Tuning the mean nearest-neighbour distance of InSnBrO3 (Pmmm) by biaxial strain in the (001) plane

Looking for the biaxial strain in the (001) plane that gives InSnBrO3 (Pmmm) a mean nearest-neighbour distance of 2.179 Å (within 0.001 Å). Using MACE-MPA-0 in MACE. The available settings are 0, +0.8, +1.6 and +2.4 %. Nothing in between can be run.

Started at 0 %. Result: 2.154 Å. Value too low at this point. Stretching a crystal usually moves its atoms apart, so we try +1.6 % next. The run gives 2.171 Å.

By a straight line through the last two points, the target lies at about +2.35 %. The run at +2.4 %, the closest setting available, gives 2.179 Å. That is within the tolerance. We stop here.